The goal is an electron affinity of 2.53 eV for YScInN3 (P3m1), give or take 0.02 eV. The question is what thickness of a film with (11-20) faces gets there. We use r2SCAN calculations in the unnamed plane-wave code to find out. Before these calculations, the structures had been relaxed with PBEsol. Runs were possible at a fixed set of settings only. These were 5, 6.6, 8.3 and 10 Å.

At 10 Å, the calculation gives 2.49 eV. The search began at an extreme setting. The result came out too low. Only settings on one side can raise it, so 8.3 Å is next. The new value is 2.54 eV. The target is reached, and the search ends after two runs.